**Screening crystals that contain zirconium for a target formation energy**

We look for a crystal among 13 crystals that contain zirconium whose formation energy is -1.22 eV/atom, to within 0.09 eV/atom. Each candidate is calculated in turn with PBE, using Quantum ESPRESSO 7.5.

Earlier calculations provide the volume per atom for every candidate, as summarised below.

```
candidate           volume per atom (Å³)
Zr3HfN4 (Cmmm)                      12.0
CaZrSi2Ge2 (Imm2)                   20.3
CsZr2BiO6 (P4/mmm)                  14.8
ZrAg (P4/nmm)                       20.3
ZrCoSi2 (P4/mmm)                    14.3
ZrTiCS (R3m)                        14.2
ZrTiNb2O8 (I-42m)                   10.9
Zr3Hf3TiN7 (I4mm)                   11.6
ScZrRu6C2 (P4/mmm)                  13.6
Zr2Nb3C2N3 (I4mm)                   11.6
ZrNb3N4 (Pm-3m)                     11.1
ZrHf2CN2 (Imm2)                     12.2
ZrTiSi2 (P-6m2)                     18.0
```

Earlier results for crystals that contain zirconium show that those with a larger volume per atom mostly have a higher formation energy. This guides the choice of the next candidate.

1. We start with Zr3Hf3TiN7, which gives -1.72 eV/atom.
2. That is below the target, so we choose ZrTiCS, whose volume per atom of 14.2 Å³ is larger. It gives -1.25 eV/atom.

ZrTiCS meets the target with -1.25 eV/atom.